Finding the biaxial strain in the (0001) plane that gives ScFeBi2O6 (R3) a chosen mean nearest-neighbour distance

The task is to find the biaxial strain in the (0001) plane at which ScFeBi2O6 (R3) has a mean nearest-neighbour distance of 2.050 Å, within 0.001 Å. The calculations use PBEsol in the unnamed plane-wave code. Results can be obtained at -1, 0, +1 and +2 % only.

A first calculation at +2 % yields 2.066 Å. So far the value is too high. It is known that stretching a crystal usually moves its atoms apart. This points to +1 % as the next setting. The result is 2.061 Å.

Joined by a straight line, the last two runs reach the target at about -1.2 %. So the next run is at -1 %, the nearest setting available. It gives 2.050 Å. This meets the target of 2.050 Å. The search took three runs.

The following table gives all runs in sequence.

\begin{tabular}{lr}
\hline
strain (\%) & mean nearest-neighbour distance (Å) \\
\hline
2 & 2.066 \\
1 & 2.061 \\
-1 & 2.050 \\
\hline
\end{tabular}